**Finding the strain along [11-20] under uniaxial stress that gives Li2SnF6 (P-31m) a chosen volume per atom**

The question is at which strain along [11-20] under uniaxial stress the volume per atom of Li2SnF6 (P-31m) reaches 11.32 Å³, within 0.01 Å³. Calculations with SevenNet-0 in SevenNet answer it. Each run must use one of the settings -0.5, 0, +0.5 and +1 %.

Run one is at 0 %. It gives 11.35 Å³. The value so far is too high. It is known that stretching a crystal usually gives it more volume. The next setting is chosen on the side this points to. That setting is -0.5 %. It gives 11.32 Å³. This is close enough to the target. No further runs are needed.